The aim is to find the shear strain between [1-100] and [11-20] at which the minimum direct gap of Al5GaN6 (P3m1) reaches 4.64 eV, within 0.01 eV. Calculations with HSE06@PBE in GPAW are used to answer this. Structural relaxation was done separately, with PBEsol, before the properties were calculated. Calculations are available only at the settings 0, +1.5, +3 and +4.5 %.

A first calculation at +3 % gives a value of 4.71 eV. Since the result is too high and its dependence on the setting is not yet known, a second calculation is made at 0 %, giving 4.83 eV.

A straight line fitted to the previous two runs crosses the target at about +4.8 %. The next calculation uses the closest available setting, +4.5 %, and yields 4.64 eV. Since this value is within the tolerance of the target value, no further runs are needed.